Target formation energy: a search over crystals of space group C2/m

Target: a formation energy of -2.081 eV/atom, within 0.090 eV/atom, among 15 crystals of space group C2/m. Candidates are computed one by one using PBE+D3(BJ) in CP2K. Listed below is the mean atomic mass of each candidate, already known:

```
candidate,mean atomic mass (u)
Bi4AsBrO4,105
In2Si2O7,36
Al2O3,20
Bi4PBrO4,101
Mg2SnBr6,72
Bi4SbBrO4,110
InSbTe3,124
Sr2SnPbO6,60
Sb2As2Te3S3,87
GeSn2Se6,87
InSe,97
Sb2Te3,125
Al3Ag,47
InSbSe3,95
CaMg2Cl6,33
```

For crystals of space group C2/m, earlier results mostly pair a higher mean atomic mass with a higher formation energy, and this guides the search. Starting with GeSn2Se6, the formation energy comes out as -0.255 eV/atom. Above the target, hence CaMg2Cl6 next, whose mean atomic mass of 33 u is lower. Result: -2.133 eV/atom. That is within tolerance. This crystal is the one looked for, and the search ends.